Question: which of 9 tungsten-doped crystals that contain sulfur has a change in volume per atom of 0.25 %, within 0.06 %? The change in volume per atom is calculated for one candidate at a time with PBEsol in the unnamed code.

Earlier calculations give the following distance to the site's neighbours for the candidates.

```
candidate,crystal structure,defect,mean distance to neighbours (Å)
ZnS,P6_3mc,"W-doped, cell of 32 atoms",2.3052
PbS,rock salt,"W-doped, cell of 32 atoms",2.5109
CdS,wurtzite,"W-doped, cell of 36 atoms",2.3055
CuSbS2,Pnma,"W-doped, cell of 32 atoms",2.3485
NbS,NiAs type,"W-doped, cell of 48 atoms",2.4774
CuInS2,I-42d,"W-doped, cell of 40 atoms",2.2908
TiS,WC type,"W-doped, cell of 36 atoms",2.4545
Cu2ZnSnS4,I-42m,"W-doped, cell of 32 atoms",2.2712
NbPS4,I-4,"W-doped, cell of 48 atoms",2.2352
```

Guide for the search: in tungsten-doped crystals that contain sulfur, earlier results pair a larger distance to the site's neighbours mostly with a smaller change in volume per atom.

Starting with W-doped TiS, the change in volume per atom comes out as -0.27 %. Since the value is below the target, W-doped CuSbS2 follows, with its smaller distance to the site's neighbours of 2.3485 Å. It gives 0.29 %. That matches the target within tolerance. The search ends with this crystal.